**Picking out one of the crystals that contain oxygen by its mean nearest-neighbour distance**

The task is to pick, from 14 crystals that contain oxygen, one with a mean nearest-neighbour distance of 1.875 Å, allowing 0.020 Å either way. The mean nearest-neighbour distance of each candidate is calculated with PBEsol in the unnamed code, one at a time. We do not need to calculate the mean atomic mass, because it is already known for all candidates, and the table lists it.

| candidate | mean atomic mass (u) |
|---|---|
| Ba3ZrHf2O9 (P4/mmm) | 66.95 |
| AlI3O9 (P6_3) | 42.44 |
| Zr2Hf2SnO10 (R-3m) | 54.54 |
| Zn5CdO6 (P3m1) | 44.61 |
| Ti2N2O (Cmc2_1) | 27.95 |
| Ba2InAsO6 (P4/mmm) | 56.04 |
| Eu4As2O (I4/mmm) | 110.53 |
| NbTlO3 (Pbcm) | 69.06 |
| La2GaAg3O6 (C2/m) | 63.93 |
| LaN3O6 (R3m) | 27.69 |
| Zr3HfO8 (Amm2) | 48.35 |
| FeTeO4F (C2/c) | 38.06 |
| Zn2SnO3 (P3m1) | 49.58 |
| KSrCO3F (P-6m2) | 29.39 |

Earlier results for crystals that contain oxygen show that those with a higher mean atomic mass mostly have a larger mean nearest-neighbour distance. We used this to guide our choice of candidates.

We start with Eu4As2O. Its mean nearest-neighbour distance is 2.628 Å. The result is above the target. Following the rule of thumb, we turn to a lower mean atomic mass and try Zn2SnO3 (49.58 u), which gives 2.017 Å. Drawing a straight line through the last two results, we expect the target near a mean atomic mass of 35.41 u. The closest remaining candidate is FeTeO4F (38.06 u), which yields 1.874 Å. So this is the crystal that was sought, and the search ends at this point.